**Screening crystals of space group P6_3mc for a target elastic constant C44**

We search 10 crystals of space group P6_3mc for an elastic constant C44 of 52.0 GPa, allowing 3.0 GPa. The candidates are calculated one after another with PET-MAD-S 1.6, using UPET. The volume per atom of the candidates, from earlier calculations, is as follows.

| candidate | volume per atom (Å³) |
|---|---|
| ZnTlGe | 25.39 |
| LuPdGe | 18.57 |
| ScGaAu | 18.46 |
| Al5PC3 | 13.23 |
| NaHgP | 25.42 |
| WSiC2 | 11.39 |
| ZrTiC2 | 13.33 |
| TaSnC2 | 15.11 |
| NaZnP | 21.87 |
| NaCdP | 25.26 |

The choice is guided by earlier results for crystals of space group P6_3mc, in which a larger volume per atom mostly comes with a lower elastic constant C44. First, ZrTiC2 is calculated. The result is 93.4 GPa. To bring the value down, we pick a crystal whose volume per atom is larger: LuPdGe, at 18.57 Å³. The result is 50.3 GPa. LuPdGe meets the target with 50.3 GPa, after two runs.